The question is which of 11 films with (11-20) faces that contain phosphorus has a surface energy of 0.77 J/m², within 0.01 J/m². The surface energy is calculated with MACE-MPA-0+D3(BJ) in MACE, one candidate at a time.

Earlier calculations already give the mean nearest-neighbour distance of every candidate. They are listed below.

| candidate | crystal structure | film | mean nearest-neighbour distance (Å) |
|---|---|---|---|
| Al2InP2N(11-20) | P3m1 | 5.6 Å | 2.156 |
| Al2PN(11-20) | P3m1 | 5.2 Å | 1.962 |
| MgZnPI(11-20) | P3m1 | 6.4 Å | 2.401 |
| In2AsP(11-20) | P3m1 | 4.3 Å | 2.525 |
| Al5As3P2(11-20) | R3m | 5.9 Å | 2.368 |
| GaIn2P3(11-20) | P3m1 | 4.1 Å | 2.408 |
| GaBP2(11-20) | R3m | 7.0 Å | 2.030 |
| InP(11-20) | wurtzite | 8.4 Å | 2.525 |
| In5As3P2(11-20) | R3m | 6.4 Å | 2.577 |
| AsP(11-20) | R3m | 10.9 Å | 2.330 |
| Al2SbP(11-20) | P3m1 | 6.1 Å | 2.408 |

Earlier results for films with (11-20) faces that contain phosphorus show that those with a larger mean nearest-neighbour distance mostly have a lower surface energy. I used this to choose the candidates. For In5As3P2(11-20), the first candidate, the result is 0.71 J/m². The result is below the target, so I took InP(11-20), with a smaller mean nearest-neighbour distance of 2.525 Å. It gives 0.72 J/m². The linear estimate from the last two results is a mean nearest-neighbour distance of about 2.265 Å. The closest remaining candidate is AsP(11-20), at 2.330 Å, giving 0.77 J/m². This is the crystal in question. The search is finished after three runs.